### Matching a wanted longitudinal speed of sound within a set of crystals of space group R-3m

We search 10 crystals of space group R-3m for a longitudinal speed of sound of 3.52 km/s, within 0.20 km/s, running PET-OMAD-S in UPET 0.3.1 for one candidate at a time.

Earlier calculations give the following values of volume per atom for the candidates:

| candidate | volume per atom (Å³) |
|---|---|
| Al3Cu | 14.7 |
| Sc4InN5 | 11.4 |
| KYO2 | 15.7 |
| GaP | 20.1 |
| CdPb3S4 | 24.1 |
| Mg8Te3Se4S | 21.9 |
| Sr2NCl | 22.3 |
| Ti2NbB6 | 8.6 |
| BaGeF6 | 13.8 |
| Ge2B13 | 9.3 |

Earlier results for crystals of space group R-3m point to a trend. A larger volume per atom mostly comes with a lower longitudinal speed of sound, so we pick candidates accordingly. We start with BaGeF6. Its longitudinal speed of sound comes out as 4.24 km/s. That result is too high, so a crystal with a larger volume per atom comes next: Al3Cu, whose volume per atom is 14.7 Å³. It gives 5.39 km/s. The result for Al3Cu moved away from the target, against the rule of thumb, so the volume per atom is not all that counts. The search goes on. To lower the result, a candidate with a larger volume per atom is selected, namely Mg8Te3Se4S (21.9 Å³). It yields 4.97 km/s. The last value is too high. A larger volume per atom points to CdPb3S4, at 24.1 Å³, which gives 3.50 km/s. This is the crystal we were looking for, so the search ends here.